Which of 13 crystals that contain gallium has a density of 4.6 g/cm³, within 0.2 g/cm³? The density is calculated with SCAN in GPAW, one candidate at a time. For each candidate, the mean atomic mass is known in advance:

```
candidate            mean atomic mass (u)
Al2Ga2SbAs3 (P-4m2)                 67.49
AlGaAsP (Pmm2)                      50.65
GaAuTe2 (R-3m)                     130.47
GaRu (CsCl type)                    85.40
GaInSbAs (R3m)                      95.31
LuGa3 (Cu3Au type)                  96.03
Ga2BiAs (R3m)                      105.84
ScGa3 (Cu3Au type)                  63.53
AlGa2InAs4 (P-4m2)                  72.62
GaAlP2 (P2/m)                       39.66
GaAlAs2 (P-4m2)                     61.64
CsGaSeO (Pmm2)                      74.40
Al2GaInP4 (Cm)                      45.30
```

Among crystals that contain gallium, a higher mean atomic mass has mostly gone with a higher density in earlier results. The search uses this to pick the next candidate.

A first calculation for Al2GaInP4 yields 3.5 g/cm³. The result falls short of the target. GaAlAs2, whose mean atomic mass is higher at 61.64 u, follows and gives 4.5 g/cm³. This crystal satisfies the target, and no further candidates are needed.